Selection of a crystal with a given band gap from crystals that contain phosphorus

A band gap of 0.259 eV, within 0.060 eV, is looked for among 12 crystals that contain phosphorus. Candidates are calculated singly with SCAN in VASP. Prior to these calculations, the structures were relaxed with r2SCAN. Known values of mean atomic mass for all candidates are given in the following table.

\begin{tabular}{lrr}
\hline
candidate & structure & mean atomic mass (u) \\
\hline
Y4P2Te3 & P-43m & 88.93 \\
MgGeP2 & P-4m2 & 39.72 \\
MgCdGe2P4 & I-4 & 50.73 \\
GaIn2Bi2P & I-4m2 & 124.72 \\
AlIn3P4 & Cm & 61.92 \\
K4CdAsP & R3m & 53.53 \\
In2AsP & R3m & 83.88 \\
TaNb3P4 & Pmm2 & 72.95 \\
In6PN5 & P3m1 & 65.83 \\
In2PN & Pmc2\_1 & 68.66 \\
TaNbAsP & Cm & 94.94 \\
Zn2Ge2As3P & C2 & 66.47 \\
\hline
\end{tabular}

For crystals that contain phosphorus, earlier results indicate that the band gap is mostly smaller when the mean atomic mass is higher. This trend was applied when selecting candidates.

1. A first calculation for AlIn3P4 yields 1.550 eV.
2. With the result above the target, GaIn2Bi2P is calculated next, as its mean atomic mass of 124.72 u is higher. This yields 0.000 eV.
3. The result is below the target. TaNbAsP, whose mean atomic mass is lower (94.94 u), is calculated next, and 0.000 eV is obtained.
4. Too low a value is found, so the search moves to a lower mean atomic mass. For In2AsP, with 83.88 u, 0.317 eV is obtained.

With this, the sought crystal is found, and no further candidates were calculated.